Which of 11 bismuth-doped crystals attains a change in volume per atom of 7.9 %, within a tolerance of 0.1 %? Candidates are calculated in turn, at the PBE level in VASP.

For each candidate the distance to the site's neighbours has been computed before, and the results are set out here.

```
candidate   crystal structure                      defect  mean distance to neighbours (Å)
PtSnSe                  P2_13  Bi-doped, cell of 24 atoms                             2.74
BeGeAs2                   R3m  Bi-doped, cell of 28 atoms                             2.77
Mg2SeS                   P3m1  Bi-doped, cell of 32 atoms                             2.81
SiGe3O8                    P2  Bi-doped, cell of 24 atoms                             2.18
HfTiO4               P2_12_12  Bi-doped, cell of 24 atoms                             2.23
AlGa2SbAs2                 Cm  Bi-doped, cell of 36 atoms                             2.72
CdPb2SeS2                P3m1  Bi-doped, cell of 24 atoms                             2.92
HfGeSn2O8                Cmm2  Bi-doped, cell of 24 atoms                             2.22
SiSn3O8                  Cmmm  Bi-doped, cell of 24 atoms                             2.20
GeSn3O8                  Pmmm  Bi-doped, cell of 24 atoms                             2.18
Mg2SiSnN4                 I-4  Bi-doped, cell of 32 atoms                             2.39
```

Earlier results for bismuth-doped crystals show that those with a larger distance to the site's neighbours mostly have a smaller change in volume per atom, and this guides the choice of candidate. Starting with Bi-doped HfTiO4, one obtains a change in volume per atom of 4.8 %. This is too low, so a crystal with a smaller distance to the site's neighbours is taken next: Bi-doped SiGe3O8, whose distance to the site's neighbours is 2.18 Å. It gives 7.9 %. This crystal therefore meets the requirement, and the search is complete.